The question is which of 17 crystals of space group P2/m has a density of 8.393 g/cm³, to within 0.400 g/cm³. To answer it, we calculate the density candidate by candidate, using SevenNet-0 in SevenNet. Here is the mean atomic mass of each candidate, which is already known:

| candidate | mean atomic mass (u) |
|---|---|
| Si3Ge | 39.22 |
| Nb4Co7Cu | 70.64 |
| TaNb3O8 | 48.97 |
| Mg3CdO4 | 31.17 |
| MgPbB4C4 | 32.28 |
| CoAuSb4 | 123.82 |
| Hf2TiGeO8 | 50.46 |
| ZrGe2SnO8 | 40.27 |
| TiW3 | 149.85 |
| TiW7 | 166.84 |
| Ge3SnO8 | 38.72 |
| TaNb3S8 | 59.68 |
| Y4N3F3 | 45.46 |
| Co3Ni4Cu | 59.39 |
| Si2GeSnO8 | 31.29 |
| TaNb3Se8 | 90.95 |
| Hf3SiO8 | 57.63 |

To choose well, we use what earlier results show for crystals of space group P2/m, namely that a higher mean atomic mass mostly comes with a higher density.

First we calculate Si2GeSnO8 and get a density of 5.403 g/cm³. To bring the value up, we go to a crystal with a higher mean atomic mass: TaNb3S8, at 59.68 u. This gives 4.746 g/cm³. Here the rule of thumb fails, since TaNb3S8 gives a value further from the target. The mean atomic mass is not all that matters, so we keep searching. To bring the value up, we go to a crystal with a higher mean atomic mass: CoAuSb4, at 123.82 u. This gives 8.644 g/cm³. So this is the crystal we were looking for, and the search stops here after three runs.